# Films with (11-20) faces that contain sulfur screened for a target electron affinity

Which of 11 films with (11-20) faces that contain sulfur has an electron affinity of 3.978 eV, within 0.030 eV? The electron affinity is calculated with PBEsol in GPAW 26.7.0 with local orbitals, one candidate at a time. For reference, the band gap of each candidate, known from previous calculations, is tabulated here.

| candidate | crystal structure | film | band gap (eV) |
|---|---|---|---|
| GeSnSeS(11-20) | R3m | 8.0 Å | 0.76 |
| ZnS(11-20) | wurtzite | 5.7 Å | 2.84 |
| GaCuS2(11-20) | P3m1 | 5.6 Å | 0.78 |
| MgCdSeS(11-20) | – | 8 Å, Se at the surface | 2.07 |
| Zn3SeS2(11-20) | P3m1 | 5.8 Å | 2.21 |
| MgCdTeS(11-20) | – | 8 Å, Te at the surface | 1.39 |
| CdS(11-20) | wurtzite | 10.3 Å | 1.74 |
| CdHgTeS(11-20) | P3m1 | 8.7 Å | 1.11 |
| Sn2SeS(11-20) | R-3m | 8.3 Å | 0.71 |
| GeS(11-20) | R3m | 16.9 Å | 0.60 |
| MgCdS2(11-20) | P3m1 | 4.1 Å | 3.03 |

Previous results show that, for films with (11-20) faces that contain sulfur, the band gaps and electron affinities mostly move in opposite directions: a larger band gap goes with a smaller electron affinity. The choice was made accordingly. First run, GaCuS2(11-20): electron affinity 4.352 eV. Above target, hence a candidate with a larger band gap: CdS(11-20) (band gap 1.74 eV) gives 4.392 eV. The result for CdS(11-20) moved away from the target, against the rule of thumb. The band gap is therefore not all that counts. The search is continued. Since the result is too high, ZnS(11-20) follows, its band gap being larger at 2.84 eV. It gives 3.440 eV. By the linear estimate, the band gap should be about 2.22 eV. Nearest among the remaining crystals: Zn3SeS2(11-20), 2.21 eV, giving 3.704 eV. Since the result is too low, MgCdSeS(11-20) follows, its band gap being smaller at 2.07 eV. It gives 3.986 eV. This result meets the target of 3.978 eV, so the crystal sought has been found, after five runs.